### Adjusting the shear strain between [010] and [001] to set the mean nearest-neighbour distance of LiAg3O2 (Ibam)

For LiAg3O2 (Ibam), we search for the shear strain between [010] and [001] that brings the mean nearest-neighbour distance to 2.013 Å within 0.001 Å. Each run is a PET-OMAD-S+D3(BJ) calculation in UPET. The choice is limited to 0, +1.12, +2.25 and +3.38 %. Runs at other settings are not possible.

At 0 %, the first calculation gives 2.023 Å. Because the first run already sat at the end of the range and came out too high, every remaining setting lies on one side of it. We therefore continued with +1.12 % and obtained 2.020 Å. A linear estimate from the last two runs puts the target near +3.7 %. We run at +3.38 %, the closest setting available, and get 2.013 Å. This is within the tolerance, so the search ends here.